Which of these 11 crystals that contain cadmium reaches a band gap of 1.88 eV, within 0.20 eV? We find out by running r2SCAN in the unnamed code on one candidate after another.

Here are the candidates with their known mean atomic mass:

| candidate | mean atomic mass (u) |
|---|---|
| Mg3CdSe4 (I4/mmm) | 62.65 |
| CdSiP2 (I-42d) | 50.61 |
| Cd2TeSe (P-4m2) | 107.85 |
| Ca3CdF8 (Cmmm) | 32.05 |
| SrCdCl4 (P-3m1) | 56.97 |
| CdSe (P6_3mc) | 95.69 |
| CdO2 (Pa-3) | 48.14 |
| Al2CdAu4 (I-4) | 136.32 |
| ZnCd3Ni (Pm-3m) | 92.26 |
| Cd2O (P4_2/nmc) | 80.27 |
| HfCdO3 (cubic perovskite) | 67.78 |

For crystals that contain cadmium, earlier results suggest a simple rule: a higher mean atomic mass mostly means a smaller band gap. We follow it here.

We begin with CdSe, which gives 1.07 eV. Since the result is below the target, we pick Cd2O, with a lower mean atomic mass of 80.27 u. Result: 0.00 eV. For Cd2O, the value went the wrong way despite the rule of thumb. Clearly the mean atomic mass does not decide everything, and the search continues. Since the result is below the target, we pick CdSiP2, with a lower mean atomic mass of 50.61 u. Result: 1.61 eV. Drawing a straight line through the two latest results, we expect the target near a mean atomic mass of 45.64 u. We take CdO2 (48.14 u) and get 1.91 eV. So this is the crystal we wanted, and the search ends here.